Selecting from crystals of space group P2/m by shear modulus

This example searches 13 crystals of space group P2/m for a shear modulus of 21 GPa, within 2 GPa. Using SevenNet 0.13.0 with SevenNet-0, we calculate the candidates one by one. The following table shows the volume per atom of the candidates, as found in earlier calculations.

\begin{tabular}{lr}
\hline
candidate & volume per atom (Å³) \\
\hline
ScInO3 & 12.3 \\
Cu2AgPt & 14.5 \\
BaLuAl4Ge4 & 23.0 \\
EuScMn4P4 & 16.0 \\
TiIrRu2O8 & 10.8 \\
Mn3ZnF8 & 13.4 \\
Ca3Cu2HgO6 & 13.1 \\
NbW3 & 16.6 \\
NbW2Mo & 16.6 \\
La4SeSO4 & 20.4 \\
Sn4TeSeS2 & 27.6 \\
Hf2SiGeO8 & 10.7 \\
FeCo3Ni4 & 10.9 \\
\hline
\end{tabular}

Among crystals of space group P2/m, earlier results show a general pattern: where the volume per atom is larger, the shear modulus is mostly lower. This helps guide the search.

First we calculate Cu2AgPt and obtain 43 GPa.

Too high. La4SeSO4, with a larger volume per atom of 20.4 Å³, comes next. It yields 42 GPa.

This is too high, so a crystal with a larger volume per atom comes next: BaLuAl4Ge4, with 23.0 Å³. It gives 14 GPa.

After three runs, it is worth taking stock. The rule behind the search, together with the values computed so far, places the wanted volume per atom between 20.4 Å³ and 23.0 Å³. None of the candidates left to try has a value in that interval, so the search stops at this point. Of the crystals computed, BaLuAl4Ge4 came closest, at 14 GPa.